Among 10 crystals that contain titanium, one with a Fermi velocity of 4.729 ×10⁵ m/s, within 0.060 ×10⁵ m/s, is sought. Calculations use optB88-vdW in CP2K, one candidate per run.

Known mean atomic mass for all candidates is listed below.

| candidate | mean atomic mass (u) |
|---|---|
| TiN (zinc blende) | 30.94 |
| TiNbSiGe (Pmmm) | 60.37 |
| TiNbN2 (P-6m2) | 42.20 |
| TiSi (rock salt) | 37.98 |
| TiVCN (R3m) | 31.21 |
| TiMo (R-3m) | 71.91 |
| TiAlCuW (F-43m) | 80.56 |
| TiN (rock salt) | 30.94 |
| TiMo (Cmmm) | 71.91 |
| TiMo (CsCl type) | 71.91 |

Earlier results for crystals that contain titanium mostly pair a higher mean atomic mass with a lower Fermi velocity. The next candidate is chosen on that basis.

The first candidate is TiN (rock salt), with a Fermi velocity of 6.887 ×10⁵ m/s. The result is above target. Next is TiNbSiGe, with a higher mean atomic mass of 60.37 u, giving 4.697 ×10⁵ m/s. That meets the target within the tolerance. This crystal is the one sought, and the search ends here.